### Locating a prescribed maximum zone-centre phonon frequency without LO shift among crystals that contain barium

We seek, among 12 crystals that contain barium, one whose maximum zone-centre phonon frequency without LO shift is 269.30 cm⁻¹ within 20.00 cm⁻¹, calculating the maximum zone-centre phonon frequency without LO shift of one candidate at a time with PBEsol in the unnamed plane-wave code. The mean nearest-neighbour distance of each candidate is known from earlier calculations:

| candidate | mean nearest-neighbour distance (Å) |
|---|---|
| BaZrAl2O6 (P4/mmm) | 1.99 |
| Ba2YTaO6 (C2/m) | 2.16 |
| Ba2LaTaO6 (C2/m) | 2.17 |
| BaCe2SnO6 (R3) | 2.26 |
| BaSrTi2O6 (R3m) | 2.06 |
| BaSrZr2O6 (Pmm2) | 2.21 |
| Ba2ZrGeO6 (Fm-3m) | 2.13 |
| BaAgSeF (P4/nmm) | 2.68 |
| Ba2NiCu2Se2O2 (I4/mmm) | 2.34 |
| BaZn2Ni (R3m) | 2.61 |
| Ba2FeHgS4 (P4/mmm) | 2.51 |
| BaMnF6 (Fm-3m) | 1.90 |

Earlier results for crystals that contain barium show that those with a larger mean nearest-neighbour distance mostly have a lower maximum zone-centre phonon frequency without LO shift. This guides the choice among the candidates. Starting with Ba2YTaO6, the maximum zone-centre phonon frequency without LO shift comes out as 801.68 cm⁻¹. Above the target, so the choice moves to a larger mean nearest-neighbour distance. BaAgSeF (2.68 Å) gives 262.79 cm⁻¹. This meets the target of 269.30 cm⁻¹, so the search ends with this crystal.